The task in this entry is to find, among 8 crystals that contain scandium, one whose mean nearest-neighbour distance is 2.88 Å within 0.03 Å. Each candidate is calculated separately with optB86b-vdW in VASP 6.6.1.

I list the candidates with their mean atomic mass, which is known in advance.

```
candidate    structure  mean atomic mass (u)
Y2Sc5InN8         C222                    39
Sc2Ge2Te5        P-3m1                    97
ScGa3       Cu3Au type                    64
ScAl3       Cu3Au type                    31
ScN          rock salt                    29
ScIn3       Cu3Au type                    97
ScN        zinc blende                    29
ScCd         CsCl type                    79
```

Among crystals that contain scandium, a higher mean atomic mass has mostly gone with a larger mean nearest-neighbour distance in earlier results. I let this guide which candidate to try.

1. The first candidate is ScCd, and its mean nearest-neighbour distance comes out as 3.04 Å.
2. To bring the value down I take ScGa3, whose mean atomic mass of 64 u is lower. It yields 2.89 Å.

This crystal meets the target of 2.88 Å, so the search ends here.